We look for the biaxial strain in the (0001) plane that brings the density of Ge3Sn (P3m1) to 5.485 g/cm³, allowing a deviation of 0.010 g/cm³. Each run uses PBEsol in GPAW. Only the settings -0.8, 0, +0.8 and +1.6 % are available for the runs, so the answer has to be one of these.

Starting at +1.6 %, we obtain 5.300 g/cm³. The value so far is too low. Since stretching a crystal usually lowers its density, the next setting to try is 0 %, which gives 5.440 g/cm³. From a straight line through the two latest points, the target should be near -0.51 %. At -0.8 %, the nearest possible setting, we get 5.511 g/cm³. Between the neighbouring settings -0.8 % and 0 % the result passes the target of 5.485 g/cm³, but neither of them lands within the tolerance. Of the two, -0.8 % comes closest, giving 5.511 g/cm³. Drawing a straight line between the two results, the target would be reached at about -0.51 %.